## Worked example: which pressure yields the wanted volume per atom for AlNi (CsCl type)

The task is to find the pressure that brings the volume per atom of AlNi (CsCl type) to 11.04 Å³, within 0.03 Å³. Each run is a calculation with EAM in LAMMPS. The calculations are limited to the settings 0, 2.5, 5 and 10 GPa.

At 10 GPa, the calculation gives 10.75 Å³. The value so far is too low. We know that pressure lowers the volume per atom. This tells us which side to search. The next setting is 2.5 GPa, and it gives 11.19 Å³. A straight line through the last two runs reaches the target at about 5.1 GPa. The nearest available setting is 5 GPa. It gives 11.03 Å³. The value matches the target within the tolerance. The search is complete after three runs.